Selecting a crystal by its substitution energy from among lead-doped crystals

Calculations with r2SCAN in VASP are used to identify which of 12 lead-doped crystals has a substitution energy of 2.195 eV, to within 0.300 eV. They are done one candidate at a time. Values of the distance to the site's neighbours from earlier calculations are available for all candidates and are listed below.

| candidate | crystal structure | defect | mean distance to neighbours (Å) |
|---|---|---|---|
| AlRu | CsCl type | Pb-doped, cell of 32 atoms | 2.791 |
| ZnAg2SnS4 | I-4 | Pb-doped, cell of 32 atoms | 2.532 |
| Ti3Co3SiGe2 | P-6 | Pb-doped, cell of 27 atoms | 2.683 |
| Al3InP4 | P-4m2 | Pb-doped, cell of 32 atoms | 2.682 |
| PdSbS | P2_13 | Pb-doped, cell of 24 atoms | 2.718 |
| Mo3Sn | Pm-3n | Pb-doped, cell of 32 atoms | 2.879 |
| Hf2Ta2NbC5 | R3m | Pb-doped, cell of 30 atoms | 2.387 |
| ZrHfN2 | P-6m2 | Pb-doped, cell of 36 atoms | 2.501 |
| GeSn | P3m1 | Pb-doped, cell of 24 atoms | 2.831 |
| LiBi | P4/mmm | Pb-doped, cell of 32 atoms | 3.260 |
| BaF2 | fluorite | Pb-doped, cell of 24 atoms | 2.606 |
| LuInAu2 | Heusler | Pb-doped, cell of 32 atoms | 3.076 |

Earlier results for lead-doped crystals show that those with a larger distance to the site's neighbours mostly have a lower substitution energy. This guides the choice of the next candidate.

1. The calculation for Pb-doped LuInAu2, the first candidate, yields 0.653 eV.
2. The value is below the target, which points to a smaller distance to the site's neighbours. Accordingly, Pb-doped Mo3Sn (distance to the site's neighbours 2.879 Å) is calculated and gives 1.455 eV.
3. According to a straight line through the last two points, the target lies at a distance to the site's neighbours of about 2.697 Å. The remaining candidate closest to this is Pb-doped Ti3Co3SiGe2 (2.683 Å), giving 2.215 eV.

This crystal is therefore the one that was sought, and the search ends here.